The substitution energy of aluminium-doped crystals and the search for a set value

We have 11 aluminium-doped crystals. We want one whose substitution energy is 0.4 eV, give or take 0.1 eV. The substitution energy comes from PET-OMat-S calculations in UPET 0.3.1, one crystal after another. Each candidate's change in volume per atom has been calculated before. The values are listed below.

```
candidate   crystal structure                      defect  change in volume (%)
Co                        hcp  Al-doped, cell of 36 atoms                  0.57
MgZnSe2                  P3m1  Al-doped, cell of 36 atoms                  0.47
Si7Ge5                   P3m1  Al-doped, cell of 36 atoms                  0.89
ThLaPt4Si4               Cmmm  Al-doped, cell of 30 atoms                  0.71
PdPt3Si4                   Pm  Al-doped, cell of 32 atoms                  0.24
MgZnTe2                   R3m  Al-doped, cell of 32 atoms                  0.83
CuAsS                    Pnma  Al-doped, cell of 24 atoms                 −0.22
ZnCd3Se4                P-43m  Al-doped, cell of 32 atoms                  0.44
PbO2                 P4_2/mnm  Al-doped, cell of 24 atoms                 −5.00
Sn3N4                  P6_3/m  Al-doped, cell of 28 atoms                 −2.40
Y2Si2O7                  C2/m  Al-doped, cell of 33 atoms                  1.30
```

Earlier results for aluminium-doped crystals give a useful rule. A larger change in volume per atom mostly comes with a higher substitution energy. So the change in volume per atom guides the choice. For Al-doped Y2Si2O7, the first candidate, the substitution energy is 1.8 eV. The result is above the target. Next: a crystal with a smaller change in volume per atom, namely Al-doped PdPt3Si4 (0.24 %). Result: −0.8 eV. From a straight line through the two most recent points, a change in volume per atom of about 0.73 % is expected to meet the target. Among those left, Al-doped ThLaPt4Si4 (0.71 %) is nearest, and its result is 0.0 eV. A straight line through the last two results puts the target at a change in volume per atom of about 0.94 %. Of the remaining candidates, Al-doped Si7Ge5 comes nearest (0.89 %). It gives 0.4 eV. So this is the crystal we were looking for.